The target was a lattice parameter a of 6.3487 Å for In2S3 (R-3c), with a tolerance of 0.0200 Å, and the setting to find was the share of In replaced by Ga. All runs used PET-OMat-S in UPET 0.3.1. I was limited to runs at 0, 25, 50, 75 and 100 %, so no intermediate settings were tried.

The first run, at 100 %, gave 6.2224 Å.

The result from the first run, made at an end setting, was too low. Because no setting existed past that end, the search could only continue in one direction, and 75 % gave 6.3376 Å.

With 6.3376 Å at 75 %, the target of 6.3487 Å was met, after two runs.